For SnS2 (R-3m), the question is at which strain along [1-100] under uniaxial stress the maximum zone-centre phonon frequency without LO shift reaches 364.87 cm⁻¹, within 0.60 cm⁻¹. Calculations with HSE06+D3(BJ) in the unnamed code answer it one run at a time. Only the following settings can be computed: 0, +1.5, +3 and +4.5 %.

Starting at 0 %, the calculation returns 377.08 cm⁻¹. The first run already used a setting at one end of the available range, and its result came out too high. That leaves only settings on one side to try, so the next run uses +3 %. It gives 368.94 cm⁻¹.

A straight line through the last two runs reaches the target at about +4.5 %. The nearest available setting is +4.5 %, which gives 365.26 cm⁻¹. The target of 364.87 cm⁻¹ has now been reached closely enough, and the search finishes after three runs.